**Screening crystals that contain niobium by density of states near the Fermi level**

Which of 15 crystals that contain niobium has a density of states near the Fermi level of 0.48 states/eV per atom, within 0.02 states/eV per atom? I worked through them one at a time with r2SCAN calculations in the unnamed plane-wave code. The table below lists the volume per atom of every candidate, as known from earlier calculations.

```
candidate,volume per atom (Å³)
TiNbSi4 (F222),14.290
MgNbMo2 (P2/m),16.776
HfNb3C2N2 (P-6m2),11.167
TaNbRuW (F-43m),16.116
Nb3Ag (Cmmm),17.756
Zr2NbCN2 (P3m1),11.862
TiNbCN (C2/m),10.443
TiTaNb3Ru5 (Pm),15.490
Ti2NbGe6 (C222),15.892
Nb2CoCu (P4/mmm),14.852
Ta4NbN5 (P-6m2),10.787
NbAl3 (I4/mmm),15.760
TiNb3Ru5Mo (Pm),15.300
TaNbC2 (P-4m2),14.021
NbMoN2 (P3m1),10.403
```

Among crystals that contain niobium, a larger volume per atom has mostly gone with a higher density of states near the Fermi level in earlier results. I relied on that when picking candidates.

The first run, on Ta4NbN5, gives 0.03 states/eV per atom. The value is too low, so MgNbMo2 is tried next for its larger volume per atom of 16.776 Å³. It gives 0.68 states/eV per atom. Fitting a straight line to the last two results, the target should be at a volume per atom of roughly 14.933 Å³. The closest remaining candidate is Nb2CoCu (14.852 Å³), which gives 0.49 states/eV per atom. This crystal is the one I was searching for.